### Searching films that contain gallium for a given ionisation energy

Which of these 15 films that contain gallium has an ionisation energy of 4.89 eV, within 0.06 eV? We find out by calculating ionisation energy for one candidate after another with HSEsol in VASP. For the structures, we started from ones relaxed with PBE.

For each candidate, the band gap is already known from earlier calculations, as shown in the table.

| candidate | crystal structure | film | band gap (eV) |
|---|---|---|---|
| ScAlGaN3(010) | Imm2 | 6.6 Å | 3.03 |
| AlGa2Sb3(100) | Imm2 | 4.4 Å | 1.75 |
| GaInSbAs(010) | Pmm2 | 11.0 Å | 0.73 |
| Ga4InAs5(100) | Imm2 | 4.1 Å | 2.21 |
| AlGaPN(11-20) | R3m | 3.5 Å | 3.37 |
| AlGa2As3(100) | I-4m2 | 10.2 Å | 1.45 |
| LiGaTe2(110) | I-42d | 9.1 Å | 2.55 |
| GaAlAs2(11-20) | R3m | 8.1 Å | 1.72 |
| MgAlGaO4(11-20) | R3m | 7.9 Å | 3.92 |
| GaIn2SbAs2(11-20) | P3m1 | 6.6 Å | 0.89 |
| GaInSb2(11-20) | R3m | 11.4 Å | 0.97 |
| Ga4BiSbP2(11-20) | – | 8 Å, Bi at the surface | 1.51 |
| Ga2SbAs(11-20) | P3m1 | 8.4 Å | 1.63 |
| GaCuS2(110) | I-42d | 7.6 Å | 2.49 |
| AlGaSbAs(11-20) | P3m1 | 8.5 Å | 1.73 |

In films that contain gallium, the trend from earlier results is that the ionisation energy is mostly higher where the band gap is larger. We'll let that guide the choice.

Starting with AlGa2As3(100), the result is 5.55 eV. Since the result is above the target, we pick GaInSbAs(010) with its smaller band gap of 0.73 eV. That gives 4.85 eV. That does it: GaInSbAs(010) gives 4.85 eV, which meets the target of 4.89 eV after two runs.